To identify the share of Te replaced by Se giving a mean nearest-neighbour distance of 2.8089 Å (tolerance 0.0100 Å) for NaSc2AgTe4 (P4/mmm), we performed r2SCAN calculations in the unnamed plane-wave code at several settings. Runs are available at 0, 25, 50, 75 and 100 % and at no other settings.

The first run, at 0 %, gives 2.9563 Å.

Since the first run was made at an extreme setting and the value obtained was too high, the remaining settings all lie on one side. Of these, 25 % is the next, and it gives 2.9312 Å.

The last step went in the right direction but not far enough, so the next run was made further on, at 50 %. It gives 2.8563 Å.

A straight line through the last two runs reaches the target at about 66 %. The nearest available setting is 75 %, which gives 2.8087 Å.

This lies within the tolerance, and the search ends here.